V3Si (Pm-3n): search over pressure for a target density

Task: find the pressure at which the density of V3Si (Pm-3n) reached 6.104 g/cm³, within 0.020 g/cm³. Calculations were run with PBEsol in Quantum ESPRESSO. Only the settings 0, 4, 8 and 12 GPa were available for runs.

Run 1 was made at 0 GPa and gave 5.983 g/cm³.

So far the result was too low. It is known that pressure raises the density. On that basis 4 GPa was chosen next. It gave 6.095 g/cm³.

This result was close enough to the target of 6.104 g/cm³, within the tolerance, and the search was finished.